## Finding the biaxial strain in the (001) plane at which SiGe2SnO8 (Cmm2) reaches a target density

The question addressed here is which biaxial strain in the (001) plane brings the density of SiGe2SnO8 (Cmm2) to 6.017 g/cm³, to within 0.020 g/cm³, and it is answered by a series of rigid-ion Morse calculations with LAMMPS. The setup permits computations at -2, -1, 0, +1 and +2 %, and no further settings are included in the series.

At −1 %, the starting point of the search, the result is 6.053 g/cm³.

As the current result is too high and stretching a crystal usually lowers its density, the search continues on the side this indicates, with +1 %. That run gives 5.893 g/cm³.

The target lies between the results at −1 % and +1 %, so the next run is made at 0 %, between these two settings. It gives 5.973 g/cm³.

Between the neighbouring settings −1 % and 0 % the result passes the target of 6.017 g/cm³, but neither lies within the tolerance, so no setting is found. The nearest is −1 %, which gives 6.053 g/cm³. A linear interpolation between the two results reaches the target at roughly −0.6 %.